Matching a required minimum direct gap within a set of crystals of space group R3m

Calculations with LDA in CP2K are used to find which of 13 crystals of space group R3m has a minimum direct gap of 3.12 eV, within 0.08 eV. They are made for one candidate at a time. A word on the structures: they were relaxed with PBE before the calculations reported here.

The table below gives the mean atomic mass of each candidate, which is known beforehand.

```
candidate   mean atomic mass (u)
Al5SbAs3P                     51
MgZn7O8                       38
Al3Ga2As5                     60
ZnCdSe2                       84
MgZn3SeS3                     49
YSc2In2N5                     48
ScZnInO4                      41
Si4GeC5                       25
MgZn4Se4S                     63
GeC4                          24
Zn5Te2Se2S                    77
Cd4HgS5                       81
Ga3InN4                       48
```

Within crystals of space group R3m, earlier results show a higher mean atomic mass mostly paired with a smaller minimum direct gap, and this is what guides the choice here.

First we calculate MgZn3SeS3, which gives 1.30 eV. To bring the value up, we move to a lower mean atomic mass and take Si4GeC5, at 25 u. The calculation gives 3.14 eV. This crystal is therefore the one we were looking for.